The aim is to find, among 11 crystals that contain aluminium, a crystal whose Young's modulus is within 5.0 GPa of 103.1 GPa. Each candidate is calculated in turn with PET-OMat-S in UPET. The table lists the formation energy of each candidate from previous calculations.

| candidate | formation energy (eV/atom) |
|---|---|
| Al2CuRu (Amm2) | -0.50 |
| Al3Fe2Ni3 (Amm2) | -0.45 |
| AlCu2Ru (R-3m) | -0.16 |
| SrAl2 (cubic Laves) | -0.27 |
| YAl8Co4 (I4/mmm) | -0.52 |
| Al3In3Co2Cu2 (Pm) | -0.14 |
| GaAl3As4 (Pm-3m) | -0.14 |
| TiAlIr (P3m1) | -0.43 |
| Al2GaTlBAs5 (R3m) | -0.06 |
| Al2Ga2PdGe (R3m) | -0.25 |
| Al5Co (R-3c) | -0.10 |

Previous results for crystals that contain aluminium link a higher formation energy mostly to a lower Young's modulus, and the choice is based on this.

1. We start with TiAlIr, whose Young's modulus comes out as 169.9 GPa.
2. Being too high, the result calls for a higher formation energy. Al2Ga2PdGe, with -0.25 eV/atom, gives 53.1 GPa.
3. Too low. The next candidate has a lower formation energy: SrAl2, at -0.27 eV/atom, gives 103.0 GPa.

The search therefore ends here, with this crystal as the one sought.